# Finding the pressure for a set volume per atom in CSO (R3m)

Runs with HSE06+D3 in VASP determine the pressure at which CSO (R3m) has a volume per atom of 18.412 Å³, within 0.300 Å³. Runs are possible at 0, 1, 2 and 3 GPa only.

The first run, at 0 GPa, gives 22.889 Å³. The value so far is too high. Since pressure lowers the volume per atom, the search moves to 2 GPa, which gives 18.458 Å³. With this result inside the tolerance, the search concludes after two runs.